Dependence of the band gap of AlGaAsP (Pmm2) on strain along [010] under uniaxial stress

For AlGaAsP (Pmm2), we seek the strain along [010] under uniaxial stress at which the band gap comes to 2.447 eV within 0.010 eV, using PBE0@PBE calculations in GPAW. The crystal structures had been relaxed beforehand with PBEsol. Calculations are available only at -2.4, -1.6, -0.8 and 0 %, so the answer must be chosen from these settings.

A first calculation at 0 % yields 2.518 eV. The opening run, at the outermost setting, returned a value that is too high. The remaining candidates all lie on one side of it, so -0.8 % follows, with a result of 2.450 eV. This agrees with the target of 2.447 eV within the tolerance, so the search ends after two runs.